We used Quantum ESPRESSO 7.5 with PBE to work out which thickness of a film with (11-20) faces gave Zr2CS (P6_3/mmc) a work function of 4.013 eV, allowing 0.040 eV either way. Only the settings 3.4, 5.1, 6.8 and 8.6 Å are admissible for the calculations.

Our first try was at 8.6 Å, which came out at 3.229 eV. That first run, at the outermost setting, gave a value that was too low. Nothing lay past it, so we went the other way to 5.1 Å, and the result was 3.436 eV.

The last change helped but fell short, so the next run went further, at 3.4 Å, and gave 3.993 eV. So we had hit the target within the tolerance and stopped.